Out of 11 crystals that contain cobalt, we wanted the one whose mean nearest-neighbour distance is 2.4938 Å, give or take 0.0200 Å. Each candidate was calculated in turn with r2SCAN, using VASP. The mean atomic mass of every candidate was known beforehand. Here it is:

| candidate | structure | mean atomic mass (u) |
|---|---|---|
| CaCo2Se4 | spinel | 67.7 |
| CoNi | WC type | 58.8 |
| HfCo6Si2Ge4 | P-6m2 | 67.6 |
| NbCo4W | P-6m2 | 85.4 |
| Co2PdRuSi8 | Pmmm | 45.8 |
| Mg2Co3Ni3C2 | P-4m2 | 42.6 |
| CoSe | rock salt | 69.0 |
| Fe6CoPt | P4/mmm | 73.6 |
| BaCoO3 | P6_3/mmc | 48.9 |
| LiCo2Ge | Heusler | 49.4 |
| CoNiRu2Si8 | C2/m | 45.4 |

A helpful pattern from earlier work on crystals that contain cobalt is that those with a higher mean atomic mass mostly have a larger mean nearest-neighbour distance. We can use that to decide which candidate to try.

I started with Co2PdRuSi8, which gives 2.3211 Å.

That is too low, so the next candidate should have a higher mean atomic mass: CoNi, with a mean atomic mass of 58.8 u. It gives 2.4643 Å.

The result is below the target. I therefore moved to a crystal with a higher mean atomic mass, namely CaCo2Se4 (67.7 u), which gives 2.4861 Å.

At 2.4861 Å, the result for CaCo2Se4 is within the tolerance, and the search stops after three runs.